The goal was to identify which of 13 crystals of space group P4/mmm has a minimum direct gap of 2.1 eV to within 0.1 eV. For this purpose, the minimum direct gap was calculated with r2SCAN+rVV10 in the unnamed plane-wave code, one candidate after another.

The following table gives, for each candidate, the formation energy known from earlier calculations.

```
candidate  formation energy (eV/atom)
SrHfAl2O6                     -3.2774
Sr2HfSnO6                     -3.1114
K2SnPbI6                      -1.1780
K2NiCl4                       -1.6719
K2SnPbBr6                     -1.4380
HfSnPb2O6                     -2.2097
Ca2ZrTiO6                     -3.4258
ZrHfPb2O6                     -2.7447
BaHf2PbO6                     -3.2520
K2PdCl4                       -1.6598
TaInSn2O6                     -1.8838
CaZr2PbO6                     -3.0834
Ca3ZnO4                       -2.7975
```

For crystals of space group P4/mmm, a higher formation energy has mostly been found alongside a smaller minimum direct gap in earlier results, which informed the order in which candidates were examined. For the first candidate, K2SnPbBr6, we obtain a minimum direct gap of 1.0 eV. This is below the target, so we turned to a crystal with a lower formation energy, namely HfSnPb2O6 (-2.2097 eV/atom), which gives 3.0 eV. Going by a linear estimate through the last two results, the target lies at a formation energy near -1.8624 eV/atom. Among the remaining crystals, TaInSn2O6 is closest with -1.8838 eV/atom, and it gives 2.1 eV. This crystal is therefore the one sought, and the search ended after three runs.